## The density of states near the Fermi level of crystals that contain niobium: a search for a wanted value

We now ask which of 12 crystals that contain niobium has a density of states near the Fermi level of 0.37 states/eV per atom, within 0.02 states/eV per atom. The density of states near the Fermi level is calculated with r2SCAN in VASP 6.6.1, one candidate at a time. Earlier calculations provide the volume per atom of every candidate, which we collect here.

| candidate | structure | volume per atom (Å³) |
|---|---|---|
| TaNbN2 | C2/m | 10.817 |
| Nb2AlC | P6_3/mmc | 14.521 |
| CsNbSe3 | cubic perovskite | 27.483 |
| ZrNbV2N4 | P4/mmm | 10.509 |
| Ta2Nb2VN5 | P-6m2 | 10.430 |
| Hf2NbMoN4 | P-6m2 | 10.902 |
| Zr2Nb2CN3 | P4mm | 11.573 |
| NbCo2Pt | P4/mmm | 13.177 |
| NbPt | R-3m | 16.380 |
| Hf2NbAlN4 | I-4m2 | 10.692 |
| Nb2SiC | R-3m | 14.188 |
| Nb2CrCN2 | P-3m1 | 10.408 |

Among crystals that contain niobium, a larger volume per atom has mostly gone together with a higher density of states near the Fermi level in earlier results. This helps us decide which candidate to try next.

Our starting candidate is Ta2Nb2VN5. Its density of states near the Fermi level turns out to be 0.06 states/eV per atom. We are below the target, and a crystal with a larger volume per atom comes next: Nb2AlC, at 14.521 Å³. Its result is 0.37 states/eV per atom. The result lies within the tolerance, which makes this the crystal sought. No further candidates need to be checked.